The aim is to find, among 13 crystals of three elements, one with a bulk modulus of 23.21 GPa to within 2.00 GPa. I compute the bulk modulus for one candidate at a time using r2SCAN+D3(BJ) in VASP. From earlier calculations, I have the following values of volume per atom for the candidates.

| candidate | volume per atom (Å³) |
|---|---|
| Cd2TeS (P-4m2) | 29.63 |
| In3As2P (Imm2) | 27.15 |
| SrSnO3 (cubic perovskite) | 13.31 |
| Bi2Te2O (C2/m) | 27.66 |
| In2TeSe (R3m) | 32.63 |
| SiGe3S8 (I-42m) | 21.76 |
| CdPSe3 (R-3) | 24.68 |
| GaInS2 (P-6m2) | 23.92 |
| InGeTe3 (P-31m) | 31.91 |
| Al2TeSe (P3m1) | 27.97 |
| GaInTe2 (P-6m2) | 33.16 |
| LiHgP (half-Heusler) | 18.61 |
| Mg3I5Cl (P31m) | 32.77 |

Since earlier results for crystals of three elements mostly pair a larger volume per atom with a lower bulk modulus, I use the volume per atom to pick which candidate to try.

A first calculation for Mg3I5Cl yields 17.22 GPa. The result falls short of the target. I therefore choose InGeTe3, whose volume per atom is smaller at 31.91 Å³, and obtain 26.07 GPa. Too high. A crystal with a larger volume per atom comes next, namely In2TeSe at 32.63 Å³, which gives 23.80 GPa. This crystal matches the target of 23.21 GPa within the tolerance, so it is the one I was looking for. The search took three runs.